Finding the strain along [0001] under uniaxial stress that gives YCuO2 (P6_3/mmc) a chosen mean nearest-neighbour distance

At which strain along [0001] under uniaxial stress does the mean nearest-neighbour distance of YCuO2 (P6_3/mmc) come to 1.9416 Å, within 0.0010 Å? The following runs with MS-B86bl in VASP 6.6.1 settle this. The available settings are -1.6, -0.8, 0, +0.8 and +1.6 %. Calculations at any other setting cannot be requested.

The search begins with a run at 0 %, which gives 1.9477 Å. So far the result is too high, and stretching a crystal usually moves its atoms apart. The search therefore moves to -0.8 %, on the side that corrects this, and obtains 1.9418 Å. With that, the target is reached within the tolerance and the workflow stops.